The question here is at which biaxial strain in the (10-10) plane the volume per atom of SiGe (P-6m2) reaches 21.648 Å³, to within 0.050 Å³. We answer it with PBEsol calculations in GPAW. Only the settings -1.5, -0.75, 0, +0.75 and +1.5 % are available for runs.

We start at −0.75 %, which gives 21.181 Å³. As stretching a crystal usually gives it more volume, and the result so far is too low, 0 % is tried next. It yields 21.421 Å³. A straight line through the last two runs reaches the target at about +0.71 %. The nearest available setting is +0.75 %, which gives 21.665 Å³. That is within the tolerance, and the search is complete.

All of the runs above are collected in the following table, in the order in which they were made.

```
strain (%)  volume per atom (Å³)
−0.75                     21.181
0                         21.421
0.75                      21.665
```